Among 10 crystals of space group R3m, we looked for a density of 4.0 g/cm³ to within 0.2 g/cm³, calculating one candidate at a time with LDA in SIESTA. For each candidate, the mean atomic mass was known beforehand:

<table>
<tr><th>candidate</th><th>mean atomic mass (u)</th></tr>
<tr><td>Hf2Si3C5</td><td>50</td></tr>
<tr><td>HfSiC2</td><td>58</td></tr>
<tr><td>Al4SnC2</td><td>36</td></tr>
<tr><td>As4Te3S3</td><td>78</td></tr>
<tr><td>ZnAlPS</td><td>39</td></tr>
<tr><td>TaS2</td><td>82</td></tr>
<tr><td>Si9Ge</td><td>33</td></tr>
<tr><td>Si5Sn3</td><td>62</td></tr>
<tr><td>Ga5As4P</td><td>68</td></tr>
<tr><td>AlBiO3</td><td>57</td></tr>
</table>

The choice followed earlier results for crystals of space group R3m, in which a higher mean atomic mass was mostly accompanied by a higher density.

First calculated was As4Te3S3, with a density of 5.6 g/cm³. Since the result was too high, we chose Si5Sn3, with a lower mean atomic mass (62 u). Its result was 4.2 g/cm³. The result was within the tolerance, and the search ended with this crystal.